## GaAlN2 (P-4m2): reaching a set minimum direct gap by adjusting pressure

My target is a minimum direct gap of 3.201 eV for GaAlN2 (P-4m2), with a tolerance of 0.030 eV. I vary the pressure and calculate each setting with PBEsol in VASP 6.6.1. For this question I am limited to the settings 0, 4, 8, 12 and 16 GPa, and I cannot place runs between them.

My first calculation was at 0 GPa. The result is 2.799 eV. First run: extreme setting, value too low. Remaining settings lie on one side. Run at 8 GPa gives 3.078 eV. The linear estimate from the last two runs is about 11.5 GPa. At 12 GPa, the nearest setting I can use, the result is 3.205 eV. This is within the tolerance, so I stopped the search after three runs.